I want the biaxial strain in the (0001) plane at which Ge2Bi2Te5 (P-3m1) has a volume per atom of 31.11 Å³, to within 0.03 Å³. The runs are r2SCAN+rVV10 calculations in VASP 6.6.1. Runs are possible at -1.5, -1, -0.5 and 0 % only, so I have to work with those points.

First run at 0 %: 31.18 Å³. The value so far is too high. Since stretching a crystal usually gives it more volume, I moved to -1 %, which gives 30.85 Å³. The target lies between the results at -1 % and 0 %, so I run -0.5 % next, between the two. Result: 31.02 Å³. I end the search without a match. 31.11 Å³ lies between the results for -0.5 % and 0 %, which are neighbours, yet both miss by more than the tolerance. 0 % comes nearest with 31.18 Å³. Interpolating linearly between them, I would expect 31.11 Å³ at about -0.22 %.